This study addressed the uniaxial strain along z required for a volume per atom of 15.24 Å³ in Pt (fcc), within 0.04 Å³. The volume per atom was calculated with LDA using the unnamed plane-wave code. Only the settings -3, -2.5, -2, -1.5, -1, -0.5, 0, +0.5, +1.5 and +3 % were available for the calculations.

The search began at -1.5 %, which gave 14.56 Å³. It is known that stretching a crystal usually gives it more volume. As the current value was too low, -0.5 % was tried next and yielded 14.70 Å³.

Drawing a straight line through the last two points gave an estimate of about +3.36 %. The nearest available setting was +3 %, which gave 15.22 Å³. This value fell within the tolerance, so the search was concluded after three runs.